Calculations with PBE in VASP are used to determine the biaxial strain in the (0001) plane at which Mg2SiSnO6 (R3) attains a minimum optical phonon frequency of 183 cm⁻¹, to within 1 cm⁻¹. At our disposal are runs at the settings -1.5, 0, +1.5 and +3 % and at no others, and it is within this set that the answer has to be found.

The first run, at 0 %, gives 189 cm⁻¹.
As the result is too high and one run is not enough to tell the direction, we try -1.5 % next, which gives 194 cm⁻¹.
Drawing a straight line through the last two points, one expects the target near +1.8 %. The run at +1.5 %, the nearest setting to this, yields 183 cm⁻¹.
That is close enough to 183 cm⁻¹, so no further run is needed.